Searching crystals that contain zirconium for a wanted formation energy

The task is to find, among 8 crystals that contain zirconium, a crystal whose formation energy is −3.2101 eV/atom to within 0.1000 eV/atom. The formation energy is computed with WC in SIESTA 5.4.2, one crystal after another. The following table gives the known mean atomic mass of each candidate.

| candidate | mean atomic mass (u) |
|---|---|
| Zr2V3Ni (R-3m) | 66 |
| Zr2Nb2VN5 (R3m) | 49 |
| ZrTiO4 (I4_1/a) | 34 |
| Zr2RuN3 (P-3m1) | 54 |
| Zr3Hf5Si8 (Pm) | 87 |
| ZrHfPd2Si4 (Pm) | 74 |
| Sr3ZrNb2O9 (P-3m1) | 46 |
| ZrTiSi2N4O2 (P1) | 28 |

Earlier results for crystals that contain zirconium show that those with a higher mean atomic mass mostly have a higher formation energy. We use this to decide which candidate to try next.

The first calculation, for Zr2Nb2VN5, gives −1.6713 eV/atom.

The value exceeds the target. Next is ZrTiO4, with a lower mean atomic mass, namely 34 u. The calculation gives −3.3992 eV/atom.

The result is below target, so Sr3ZrNb2O9, with a higher mean atomic mass of 46 u, is next. It gives −3.2005 eV/atom.

This is within the tolerance: Sr3ZrNb2O9, with −3.2005 eV/atom, is the crystal we were looking for.